At which biaxial strain in the (001) plane does SrCaTi2O6 (Amm2) reach a band gap of 2.576 eV, within 0.005 eV? r2SCAN calculations in the unnamed code answer this. Runs can be made at -3, -2, -1 and 0 % only.

Start at 0 %, which gives 2.513 eV. Since the first run, at an end setting, already gave a value that is too low, only one side is left. Next: -1 %, giving 2.540 eV. A straight line through the last two runs reaches the target near -2.3 %. The nearest available setting, -2 %, gives 2.574 eV. The result is close enough to 2.576 eV, so the search is complete after three runs.